For Ca3SbAs (Pm-3m), the strain along [110] under uniaxial stress is sought that gives a uniaxial stress of 1.192 GPa, with a tolerance of 0.100 GPa. All runs use PBEsol in Quantum ESPRESSO. The available settings are limited to -2.4, -1.2, +1.2 and +2.4 %, and each run uses one of these.

The first run is made at -2.4 % and gives -1.251 GPa. At this stage the result is too low, and more stretching needs more tensile stress. Setting -1.2 % is therefore run next. It gives -0.611 GPa. On a linear estimate the target lies at about +2.2 %. Of the settings available, +2.4 % is nearest. It gives 1.189 GPa. With this result inside the tolerance, the search is concluded.

The following table lists the runs in full, in the order in which they were done.

\begin{tabular}{lr}
\hline
strain (\%) & uniaxial stress (GPa) \\
\hline
-2.4 & -1.251 \\
-1.2 & -0.611 \\
2.4 & 1.189 \\
\hline
\end{tabular}